Calculations with PBE in CP2K were used to find at which strain along [110] under uniaxial stress the maximum zone-centre phonon frequency without LO shift of VAl3 (I4/mmm) came to 421 cm⁻¹, within 2 cm⁻¹. The available settings were limited to -2.4, -1.6, -0.8 and 0 %, and no runs were made at other values.

Starting at 0 %, the calculation returned 378 cm⁻¹. The first run, at an extreme setting, had fallen short of the target. With only one direction open, -1.6 % came next. Its result was 407 cm⁻¹.

From the last two runs, a linear estimate placed the target at roughly -2.37 %. The nearest setting available was -2.4 %, which gave 422 cm⁻¹. With this value inside the tolerance, the search was complete after three runs.